At which share of In replaced by Al does the density of Ga3InSeS3 (P3m1) come to 4.0 g/cm³, within 0.1 g/cm³? Calculations with PBE+D3(BJ) in GPAW are used to answer this. Calculations are available only at the following settings: 0, 33.3, 66.7 and 100 %.

At 100 %, the first run yields 3.8 g/cm³. The first run was made at a setting at one end of the range, and its value was too low, so only settings on one side remain. The next run therefore uses 66.7 %, which gives 4.0 g/cm³. That is close enough to 4.0 g/cm³, and no further runs are made. In total two runs were needed.